Calculations with rev-vdW-DF2, run in VASP, were used to find the biaxial strain in the (0001) plane that brings the density of TaMoTe2Se2 (P3m1) to 8.206 g/cm³, allowing a deviation of 0.020 g/cm³. Calculations for this entry are available only at -1.2, 0, +1.2 and +2.4 %.

Starting at 0 %, the calculation gives 8.043 g/cm³. So far the result is too low. It is known that stretching a crystal usually lowers its density, so -1.2 % is the natural next step, and it gives 8.202 g/cm³. This meets the target of 8.206 g/cm³ within the tolerance, and the search is complete.